Among 9 crystals of three elements, a crystal is sought whose minimum direct gap equals 0.43 eV, within 0.10 eV. Each candidate is calculated in turn with WC in GPAW. Structural relaxation preceded the calculations and was carried out with r2SCAN.

The mean atomic mass is already known for every candidate and is listed below.

| candidate | structure | mean atomic mass (u) |
|---|---|---|
| Ru4Si3Ge | R3 | 70.1 |
| Al2GaN3 | C222 | 27.6 |
| GaInS3 | R3c | 56.1 |
| Ta2MoO8 | Cmm2 | 53.3 |
| HfCdO3 | R-3 | 67.8 |
| Ca4Te3Se | P-4m2 | 77.8 |
| ZrTiO4 | P2_1 | 33.8 |
| Cs2PtI6 | Fm-3m | 135.8 |
| LiSi2N3 | Cmc2_1 | 17.5 |

Previous results show a trend within crystals of three elements: a higher mean atomic mass mostly goes with a smaller minimum direct gap. The search uses this to choose.

Calculation begins with HfCdO3, which gives 3.04 eV.

Because the last result is too high, Cs2PtI6 is chosen next for its higher mean atomic mass, 135.8 u. It yields 0.53 eV.

With this value inside the tolerance, the search is complete after two runs.